# A search over biaxial strain in the (110) plane for a target density of Sr2TaGaO6 (Fm-3m)

We determine the biaxial strain in the (110) plane for which the density of Sr2TaGaO6 (Fm-3m) equals 6.561 g/cm³ within 0.010 g/cm³, and we do so by running PBE calculations in CP2K 2026.2. We can only run the calculations at 0, +1, +2 and +3 %.

We start at 0 % and obtain 6.832 g/cm³. So far the result is too high. We know that stretching a crystal usually lowers its density. This points to +1 %, which yields 6.741 g/cm³. A linear estimate from the last two points puts the target at about +3.0 %. The closest setting available is +3 %, and it yields 6.562 g/cm³. The search stops here, with three runs in total, because this value matches 6.561 g/cm³ closely enough.